This section determines the biaxial strain in the (100) plane for which RbLaTiO4 (I4mm) has a volume per atom of 15.821 Å³, with a tolerance of 0.030 Å³. The calculations were done with VASP at the PBEsol level. Only the settings -2.4, -1.6, -0.8 and 0 % can be run.

Run 1 at 0 % gives 16.211 Å³.
Stretching a crystal usually gives it more volume, and the value so far is too high. The next run accordingly uses −0.8 % and yields 16.016 Å³.
The linear estimate is −1.60 %. The next run is therefore at −1.6 %, and it gives 15.825 Å³.
The deviation from the target is within the tolerance, which ends the search.